## Finding the biaxial strain in the (0001) plane at which Na2TaNbO6 (R3) attains a chosen maximum zone-centre phonon frequency without LO shift

This section concerns the biaxial strain in the (0001) plane needed for the maximum zone-centre phonon frequency without LO shift of Na2TaNbO6 (R3) to reach 768 cm⁻¹, within a tolerance of 1 cm⁻¹. I ran PET-OMat-S calculations in UPET at successive settings. Calculations can be carried out only at the following settings: -1.5, -0.75, 0, +0.75 and +1.5 %.

I started the search at +1.5 %, which gave 748 cm⁻¹.
My first run, at an end of the range of settings, fell short of the target. With every remaining setting on one side of it, I continued with 0 % and obtained 762 cm⁻¹.
A straight line through the last two runs reaches the target at about -0.64 %. The nearest available setting is -0.75 %, which gave 768 cm⁻¹.
This meets the target: at -0.75 % the value is 768 cm⁻¹, reached after three runs.